We look for a crystal among 12 point defects in crystals that contain tin whose change in volume per atom is 2.365 %, within 0.100 %. The change in volume per atom is calculated with PBE+D3(BJ), using VASP, for one candidate after the other.

The table below collects the distance to the site's neighbours of the candidates, taken from earlier calculations.

```
candidate,crystal structure,defect,mean distance to neighbours (Å)
ReMoSn2S8,Pmm2,"Sb-doped, cell of 24 atoms",2.654
Pt3SnSe2S6,P3m1,"Sb-doped, cell of 36 atoms",2.600
HfSnSe2S2,P3m1,25% Sb,3.035
SiSn,Imm2,"Mg-doped, cell of 30 atoms",2.710
HfTiSn2S8,Cm,"Sb-doped, cell of 24 atoms",2.579
TaSn2Se6,P-3m1,"Sb-doped, cell of 36 atoms",2.739
Sn3Se4S2,P3m1,25% Bi,3.031
TaSnSe2S2,P3m1,5.56% Cl,2.763
HfSn4Se3S7,Cm,"Te-doped, cell of 30 atoms",2.881
SnSeS,P3m1,"Br-doped, cell of 27 atoms",2.898
HfSnS4,P2/m,"Sc-doped, +1.5% biaxial strain in the (100) plane, cell of 24 atoms",2.590
ZrSnSe2S2,P3m1,"In-doped, cell of 24 atoms",2.684
```

In earlier results for point defects in crystals that contain tin, the distance to the site's neighbours and the change in volume per atom mostly rise together, so a larger distance to the site's neighbours points to a larger change in volume per atom. This guides the choice. The first candidate is Sb-doped TaSn2Se6, with a change in volume per atom of 0.237 %. Too low. The next choice is Sn3Se4S2 with 25% Bi, with a larger distance to the site's neighbours of 3.031 Å, and it yields 2.940 %. The value lies above the target. We therefore choose a crystal with a smaller distance to the site's neighbours, namely Br-doped SnSeS (2.898 Å), which gives 2.331 %. Br-doped SnSeS meets the target with 2.331 %, after three runs.